Among 11 crystals of four elements, one with a density of 5.1 g/cm³ to within 0.3 g/cm³ was sought. Candidates were calculated one at a time with LDA in VASP 6.6.1. Already available for all candidates is the mean atomic mass, as listed here.

```json
[
  {"candidate": "ZnCu2PbS4 (I-42m)", "mean atomic mass (u)": 65.99},
  {"candidate": "ZrTiGe2O6 (P4/mmm)", "mean atomic mass (u)": 38.03},
  {"candidate": "AlGaIn2O6 (Cm)", "mean atomic mass (u)": 42.23},
  {"candidate": "Al5SbAs2P2 (Imm2)", "mean atomic mass (u)": 46.85},
  {"candidate": "HfNbGe2O8 (I-4m2)", "mean atomic mass (u)": 45.39},
  {"candidate": "Hf2Ti3CN4 (C2/m)", "mean atomic mass (u)": 56.86},
  {"candidate": "BaCaVO4 (I4mm)", "mean atomic mass (u)": 41.76},
  {"candidate": "HfNbCN (R3m)", "mean atomic mass (u)": 74.35},
  {"candidate": "MnCoC2O6 (R-3)", "mean atomic mass (u)": 23.39},
  {"candidate": "Al4CoNi3Si4 (P2_1/m)", "mean atomic mass (u)": 37.94},
  {"candidate": "TaNb3Bi2As2 (Pmm2)", "mean atomic mass (u)": 128.43}
]
```

The choice of candidates was guided by earlier results for crystals of four elements, in which those with a higher mean atomic mass mostly show a higher density. For MnCoC2O6, the first candidate, the result is 4.3 g/cm³. Below target. Next is Al4CoNi3Si4, chosen for its higher mean atomic mass (37.94 u), with the result 4.7 g/cm³. Next, Hf2Ti3CN4 is chosen, since its mean atomic mass of 56.86 u lies nearest to 52.49 u, where a straight line through the last two results meets the target. It gives 9.3 g/cm³. Joining the last two results by a straight line gives an estimated mean atomic mass of about 39.59 u, and ZrTiGe2O6, with 38.03 u, is the closest candidate left. Its result is 5.1 g/cm³. Because this result lies within the tolerance, this crystal is the one sought, identified after four runs.